**The lattice parameter b of Ga2PbO4 (Ama2) as a function of share of Ga replaced by Al**

At which share of Ga replaced by Al does the lattice parameter b of Ga2PbO4 (Ama2) reach 9.470 Å, within 0.008 Å? We answer this with SevenNet-l3i5 calculations in SevenNet 0.13.0. The choice of settings is limited to 0, 25, 50, 75 and 100 %.

A first run at 0 % returns 9.492 Å.
The first result, taken at an end of the range, was too high. This leaves only one direction open. Running with 50 % gives 9.409 Å.
The linear estimate from the last two runs is about 13 %. We use the closest setting, 25 %, and get 9.452 Å.
Both neighbouring settings, 0 % and 25 %, miss the tolerance, although the target of 9.470 Å lies between their results. The search therefore reports 25 % as the closest, with 9.452 Å. Interpolating linearly between the two results gives an estimate of about 14 %.